We determine the biaxial strain in the (11-20) plane at which In2SbAs (R3m) attains a mean nearest-neighbour distance of 2.6816 Å to within 0.0020 Å, using LDA in SIESTA. Only the settings -1.6, -0.8, 0, +0.8 and +1.6 % are admissible for the calculations.

At −0.8 %, the initial calculation yields 2.6605 Å.

0 % is chosen next because the value is too low and stretching a crystal usually moves its atoms apart. This run gives 2.6725 Å.

A linear estimate from the last two points places the target near +0.61 %. We run the closest setting, +0.8 %, and obtain 2.6809 Å.

The search is complete after three runs, since this value matches the target within the tolerance.

All runs described above are listed below in the order performed.

\begin{tabular}{lr}
\hline
strain (\%) & mean nearest-neighbour distance (Å) \\
\hline
-0.8 & 2.6605 \\
0 & 2.6725 \\
0.8 & 2.6809 \\
\hline
\end{tabular}